Our target is a density of states near the Fermi level of 0.770 states/eV per atom for YCd2 (P6/mmm), with a tolerance of 0.004 states/eV per atom. The quantity to vary is the biaxial strain in the (11-20) plane. Calculations are done with PBE in GPAW 26.7.0. Runs are possible only at the settings 0, +1.5, +3 and +4.5 %.

Start with a run at 0 %. This gives 0.720 states/eV per atom. A first result below the target at the outermost setting leaves only one direction open. The search therefore turns to +1.5 % and finds 0.742 states/eV per atom. A linear estimate from the last two runs gives about +3.4 %. The nearest setting we can use is +3 %. There the value is 0.771 states/eV per atom. The value matches the target within the tolerance. The search is complete after three runs.